A search over crystals of space group P6/mmm for a target volume per atom

Here is the question. Which of these 9 crystals of space group P6/mmm has a volume per atom of 16.5 Å³, within 0.2 Å³? We calculate the volume per atom one candidate at a time, with PET-OMat-S in UPET 0.3.1. Before any run, we have the mean atomic mass of each candidate. It is listed below.

\begin{tabular}{lr}
\hline
candidate & mean atomic mass (u) \\
\hline
MoGe & 84.29 \\
BaTl2 & 182.03 \\
YAl3Ag2 & 64.27 \\
MoO3 & 35.99 \\
NaAu2 & 138.98 \\
WSeO6 & 44.85 \\
Mg2MoB6 & 23.27 \\
LaZn5 & 77.63 \\
Na2Ni3Pd3Ge4 & 69.32 \\
\hline
\end{tabular}

Earlier results give us a hint for crystals of space group P6/mmm. Those with a higher mean atomic mass mostly have a larger volume per atom as well. We let this guide the choice.

1. The search begins with WSeO6. Its volume per atom is 14.3 Å³.
2. The value is below the target. Next comes a crystal with a higher mean atomic mass: Na2Ni3Pd3Ge4, at 69.32 u. Its result is 16.6 Å³.

That result falls inside the tolerance. The search ends here with this crystal, after two runs.